There are 8 crystals that contain gallium to choose from. We want a maximum zone-centre phonon frequency without LO shift of 305 cm⁻¹, with a tolerance of 9 cm⁻¹. UPET computes one candidate at a time with PET-OMat-S. From earlier calculations we have the following mean nearest-neighbour distances.

```
candidate            mean nearest-neighbour distance (Å)
LiGa2Pd (Heusler)                                 2.6736
AlGa2SbAs2 (Cm)                                   2.5185
Ga4In4Sb5As3 (Pmm2)                               2.6645
Li18Ga5Si3 (P3m1)                                 2.5650
LuScGaAu (F-43m)                                  3.0025
AlGaSbAs (Pmm2)                                   2.5587
HfZnGa2N4 (I-42m)                                 2.0046
GaP (zinc blende)                                 2.3844
```

The choice rests on earlier results for crystals that contain gallium. There, a larger mean nearest-neighbour distance mostly comes with a lower maximum zone-centre phonon frequency without LO shift.

1. The search begins with HfZnGa2N4. It gives 711 cm⁻¹.
2. Too high. The next candidate needs a larger mean nearest-neighbour distance. We take LiGa2Pd, at 2.6736 Å. The result is 336 cm⁻¹.
3. The result lies above the target. So we move to a larger mean nearest-neighbour distance. LuScGaAu, with 3.0025 Å, gives 166 cm⁻¹.

Result: no crystal found. According to the rule that guided the search, the mean nearest-neighbour distance should fall between 2.6736 Å and 3.0025 Å. The untried candidates all lie outside this range. The nearest value came from LiGa2Pd, with 336 cm⁻¹. In total, three runs were made.